The question is which biaxial strain in the (0001) plane brings the band gap of SiC (P6_3mc) to 3.061 eV, within 0.010 eV. Calculations with G0W0@PBE in VASP answer it. Structure relaxation used a different method: PBEsol. Runs are possible only at -2.4, -1.6, -0.8 and 0 %.

Run one is at 0 %. It gives 3.121 eV. The first setting lay at the edge of the range. The resulting value was too high. The search could only continue in one direction. It continued with -1.6 %. The value there is 3.002 eV. The linear estimate from the last two runs is about -0.81 %. The closest setting on offer is -0.8 %. The result is 3.068 eV. The value falls inside the tolerance. The search took three runs in all.

Run log, in order of execution:

| strain (%) | band gap (eV) |
|---|---|
| 0 | 3.121 |
| -1.6 | 3.002 |
| -0.8 | 3.068 |